We looked for a crystal among 13 crystals that contain boron whose band gap is 3.608 eV, with a tolerance of 0.200 eV. Each candidate was calculated in turn with PBE in Quantum ESPRESSO 7.5. We start from the mean nearest-neighbour distances of the candidates, which were calculated before:

```
candidate   structure  mean nearest-neighbour distance (Å)
AlBP2            P3m1                               2.0931
Zn4B3SbO10         Cm                               1.5824
NaBS2             R3m                               2.0593
FeMoB            Fmmm                               2.2758
AlB3N4          P-43m                               1.6461
OsBC            P-6m2                               1.9444
Au6Si2B         P-62m                               2.5039
V2B3             Cmcm                               1.9442
LuBO3            R-3c                               1.5523
K2ZrAlBO6         R3m                               1.8276
Pd5B           I4/mmm                               2.2673
MnCoB2         Pmn2_1                               1.9674
BN           wurtzite                               1.5669
```

To pick candidates, we used a trend from earlier results for crystals that contain boron. There, a larger mean nearest-neighbour distance mostly comes with a smaller band gap.

The first candidate is Pd5B, and its band gap comes out as 0.000 eV. This is lower than we want, so we went to K2ZrAlBO6, whose mean nearest-neighbour distance of 1.8276 Å is smaller. We get 3.497 eV. This matches 3.608 eV within the tolerance, so the search is over.